# Matching a desired minimum direct gap within a set of crystals that contain mercury

The task is to pick, from 17 crystals that contain mercury, a crystal with a minimum direct gap of 0.66 eV within 0.09 eV. We calculate the minimum direct gap with PBE in Quantum ESPRESSO 7.5, one candidate at a time. The following table gives the known mean atomic mass for every candidate.

| candidate | structure | mean atomic mass (u) |
|---|---|---|
| Cu6Hg3As4S12 | R3 | 67 |
| Hg2B2O5 | P-1 | 56 |
| BeCd2HgS4 | Pm | 70 |
| Li6HgCl8 | Fm-3m | 35 |
| ZnCdHgS3 | Cm | 79 |
| Zn2CdHgSe4 | P-42m | 95 |
| SrHgPbSe3 | P-6 | 122 |
| La4MgHgSe8 | I-4 | 101 |
| Mg3HgSe2S2 | Pmm2 | 62 |
| Zn4HgS5 | I-4m2 | 62 |
| Cd4HgS5 | R3m | 81 |
| ZrHgN2 | R-3m | 80 |
| Zn3HgSe2S2 | Pmm2 | 77 |
| Zn2CdHgTe4 | P-42m | 119 |
| HgPb2B2O6 | R-3m | 67 |
| Mg2Cd2HgS5 | P3m1 | 63 |
| Zn2CdHg3S6 | P3m1 | 86 |

In earlier results for crystals that contain mercury, the mean atomic mass and the minimum direct gap mostly move in opposite directions, those with a higher mean atomic mass having a smaller minimum direct gap. We follow this trend in choosing.

Starting with Cd4HgS5, we obtain 0.49 eV. The value lies below the target, so the next candidate should have a lower mean atomic mass. We choose Zn3HgSe2S2 (77 u) and obtain 0.56 eV. This is too low, so we turn to a crystal with a lower mean atomic mass: Cu6Hg3As4S12, with 67 u. It gives 0.22 eV. The result for Cu6Hg3As4S12 moved away from the target, against the rule of thumb, so the mean atomic mass is evidently not all that matters. Since the result is too low, we move to Hg2B2O5, whose mean atomic mass of 56 u is lower. Its result is 2.78 eV. The value lies above the target, so the next candidate should have a higher mean atomic mass. We choose Mg2Cd2HgS5 (63 u) and obtain 0.66 eV. This is the crystal we wanted, and the search ended after five runs.